## Finding the share of Ge replaced by C that gives Si3Ge3N8 (Pm) a chosen mean nearest-neighbour distance

The question is what share of Ge replaced by C brings the mean nearest-neighbour distance of Si3Ge3N8 (Pm) to 1.597 Å, give or take 0.010 Å. It is settled by LDA calculations in CP2K 2026.2. No setting other than 0, 33.3, 66.7 and 100 % can be run.

A first run is made at 100 %. It gives 1.537 Å.

66.7 % comes next and gives 1.591 Å. The opening run, made at the end of the range, came out too low, which left only one direction to search.

That is within the tolerance, so the search ends here.